The question is at which strain along [001] under uniaxial stress the uniaxial stress of W2MoSi5Ge (Cm) reaches −5.64 GPa, within 1.00 GPa. Calculations with optB88-vdW in CP2K 2026.2 answer it. No settings other than -3, -1.5, +1.5 and +3 % were accessible to the calculations.

The initial run at +1.5 % yields 4.85 GPa.

The result is too high, and because more stretching needs more tensile stress, the search moves to −3 %, where the value is −10.66 GPa.

Drawn through the last two runs, a straight line meets the target at about −1.5 %. The next run is at −1.5 %, the nearest setting, and gives −5.20 GPa.

With this value inside the tolerance, no further runs are needed.